The task is to find the pressure at which C (diamond) has a maximum zone-centre phonon frequency without LO shift of 1330.05 cm⁻¹, give or take 2.00 cm⁻¹. We use PBEsol in Quantum ESPRESSO and try one setting after another. Only 0, 3, 6, 9 and 12 GPa are available as settings for the runs, and any answer must be chosen from among them.

We begin with a first run at 0 GPa, which gives 1309.40 cm⁻¹. Since the first run sat at the edge of the available settings and its value was too low, all remaining candidates lie on one side. Of these, 3 GPa comes next, and it gives 1317.95 cm⁻¹. The last two runs define a straight line that crosses the target at around 7.2 GPa. At 6 GPa, the closest setting to that, the result is 1326.35 cm⁻¹. That step helped, though not enough. Going further, to 12 GPa, we get 1342.71 cm⁻¹. With the target enclosed by the results at 6 GPa and 12 GPa, we calculate at 9 GPa in between and obtain 1334.59 cm⁻¹. The target 1330.05 cm⁻¹ lies between the results for 6 GPa and 9 GPa, which are neighbouring settings, yet neither result falls within the tolerance. The closer of the two is 6 GPa, with 1326.35 cm⁻¹. A straight line between the two results would reach the target at about 7.3 GPa.